**Band gap of CdS (wurtzite) as a function of biaxial strain in the (11-20) plane**

Calculations with PBEsol in VASP locate the biaxial strain in the (11-20) plane that brings the band gap of CdS (wurtzite) to 0.988 eV, within 0.008 eV. Values exist only at 0, +0.5, +1 and +1.5 %, with no intermediate settings.

Initially, at 0 %, the value is 1.086 eV. The next run uses +0.5 % and gives 1.048 eV. It lies on the only remaining side, because the first run, at an extreme setting, was too high. By a straight line through the two latest runs, the target lies at about +1.29 %, so +1.5 % is next, giving 0.966 eV. A linear estimate places the target at about +1.23 %. The run at the nearest setting, +1 %, yields 1.008 eV. Between the neighbouring settings +1 % and +1.5 %, the result passes 0.988 eV, but neither setting comes within the tolerance. +1 % comes closest, with 1.008 eV. A linear estimate puts the target at about +1.24 %.

The following table lists all runs in chronological order.

```
strain (%)  band gap (eV)
0                   1.086
0.5                 1.048
1.5                 0.966
1                   1.008
```